Using MACE-MPA-0+D3(BJ) in MACE 0.3.16, we look for the share of In replaced by Lu that brings the lattice parameter a of GaIn3O6 (R3) to 5.4291 Å, within 0.0050 Å. The set of possible runs is fixed: 0, 33.3, 66.7 and 100 %.

The search begins with a run at 0 %, giving 5.4106 Å. With the first run at the end of the available range and its result too low, the search can only move one way. Next is 33.3 %, which gives 5.4188 Å. On a straight line through the two most recent points, the target would be met at about 75 %. The closest available setting, 66.7 %, gives 5.4460 Å. Between the neighbouring settings 33.3 % and 66.7 % the result crosses 5.4291 Å, but neither run is within the tolerance, so no available setting will do. The closest result is 5.4188 Å, from 33.3 %. A linear estimate places the target at about 46 %.

The runs mentioned on this page are tabulated below in the sequence they were done.

```
share replaced (%)   a (Å)
0                   5.4106
33.3                5.4188
66.7                5.4460
```